At which biaxial strain in the (0001) plane does the band gap of Cd2PI (P3m1) reach 0.260 eV, within 0.006 eV? Calculations with rSCAN in Quantum ESPRESSO answer this. Geometries come from a prior relaxation with rev-vdW-DF2. Runs are possible only at the following settings: -2.4, -1.6, -0.8 and 0 %.

At 0 % the result is 0.294 eV. The result of the first run, made at an end of the range, is too high. Only settings on one side are left, and −0.8 % comes next, giving 0.263 eV. That meets the target: −0.8 %, with 0.263 eV.